The aim was to find which of 16 films that contain oxygen had an ionisation energy of 6.0 eV, within 0.1 eV. The ionisation energy was calculated for one candidate at a time with LDA in VASP 6.6.1. All structures were taken from prior relaxations with HSE06. The band gap of each candidate was known from earlier calculations and is listed below.

| candidate | crystal structure | film | band gap (eV) |
|---|---|---|---|
| HfO2(110) | P2_1/c | 10.8 Å | 3.831 |
| ZrO2(110) | P2_1/c | 10.9 Å | 3.722 |
| Ga2O3(010) | Pbcn | 7.5 Å | 0.997 |
| Zn2GaNO2(100) | Cmc2_1 | 9.6 Å | 1.438 |
| Sr2ZnCu2S2O2(100) | I4/mmm | 7.9 Å | 0.612 |
| K2Ge2Pb2O7(10-10) | P-3 | 10.0 Å | 2.388 |
| LaZnPO(100) | P4/nmm | 12.0 Å | 1.035 |
| CaSnO3(10-11) | R-3 | 18.2 Å | 2.157 |
| HfGeO4(101) | I4_1/a | 13.2 Å | 3.430 |
| SrO2(100) | Cmcm | 12.9 Å | 2.356 |
| SrTa2O6(10-11) | P-31m | 10.4 Å | 4.285 |
| TeO2(100) | P4_12_12 | 7.3 Å | 3.038 |
| SrW2O6(010) | C2/m | 4.4 Å | 2.386 |
| AlCuO2(10-10) | P6_3/mmc | 12.3 Å | 1.514 |
| TaGaO4(010) | P2/c | 16.7 Å | 3.187 |
| ZrGe2O6(10-11) | P-31m | 12.4 Å | 3.175 |

Earlier data on films that contain oxygen linked a larger band gap with a higher ionisation energy in most cases. This relation, limited to films that contain oxygen, directed the search.

The search began with LaZnPO(100), which gave 4.0 eV. Since the value fell short of the target, TeO2(100) was chosen for its larger band gap of 3.038 eV. Its result was 6.1 eV. This was the crystal sought, and the search for 6.0 eV ended after two runs.